At which pressure does the lattice parameter a of GaCdCuO3 (P3m1) come to 3.0073 Å, within a tolerance of 0.0040 Å? To answer this, a series of PET-MAD-S 1.6 calculations was run in UPET 0.3.1. Calculations are available only at 0, 4, 8 and 12 GPa, so the answer can be given only in terms of these settings.

The first setting tried is 0 GPa, which gives 3.0621 Å. The present value is too high. Given that pressure usually shortens the lattice parameters, the appropriate step is towards 8 GPa, and the run at that setting returned 3.0153 Å.

The direction was right but the step was too small, so the search moves on to 12 GPa, where the result is 2.9952 Å. The search ends without a setting that meets the tolerance. The target of 3.0073 Å lies between the results at the neighbouring settings 8 GPa and 12 GPa, yet neither comes close enough, the nearer being 8 GPa with 3.0153 Å. A straight line between the two results would reach the target at about 9.6 GPa.

The table below summarises these runs, each listed in its place in the sequence of the work.

```json
[
  {"pressure (GPa)": 0, "a (Å)": 3.0621},
  {"pressure (GPa)": 8, "a (Å)": 3.0153},
  {"pressure (GPa)": 12, "a (Å)": 2.9952}
]
```